The mean nearest-neighbour distance of AlNi (CsCl type) as a function of pressure: work so far

We want to find the pressure at which the mean nearest-neighbour distance of AlNi (CsCl type) comes to 2.484 Å, to within 0.001 Å, using MEAM calculations in LAMMPS. The calculations can be done at 0, 1.5, 3 and 4.5 GPa and at no other settings.

Our first calculation was done at 4.5 GPa. It gives 2.469 Å. Our current value was too low. Physics helps here: pressure usually brings the atoms closer together. That fixes the side of the next setting, 3 GPa, and the run there gave 2.477 Å.

Taking a straight line through the last two runs, we expect the target near 1.7 GPa. The run at 1.5 GPa, the nearest setting available, gives 2.484 Å. That meets the target of 2.484 Å within the tolerance, which ends the search after three runs.